Search for the pressure at which LaAs (rock salt) reaches a given volume per atom

The search looks for the pressure that brings the volume per atom of LaAs (rock salt) to 29.75 Å³ within 0.08 Å³, using PBE calculations in Quantum ESPRESSO. The available settings are 0, 1, 2, 3 and 4 GPa. Runs at other settings are not possible.

Run 1 at 1 GPa: 29.31 Å³.

The value is too low, and pressure lowers the volume per atom. The next setting is therefore 0 GPa, with a result of 29.75 Å³. This is within the tolerance, so the search ends.